Calculations with LDA, carried out in the unnamed code, are used to find the biaxial strain in the (0001) plane that brings the effective hole mass of LaYO3 (P-3m1) to 6.91 mₑ, within 0.10 mₑ. Of all possible settings, only -1.6, -0.8, 0 and +0.8 % are covered by calculations.

A first calculation at +0.8 % returns 8.47 mₑ.

Too high a value at the very first setting, which lies at one end of the range, leaves settings on one side only. Of these, -0.8 % is tried next and gives 6.92 mₑ.

With that, the result lies within the tolerance, and the search stops after two runs.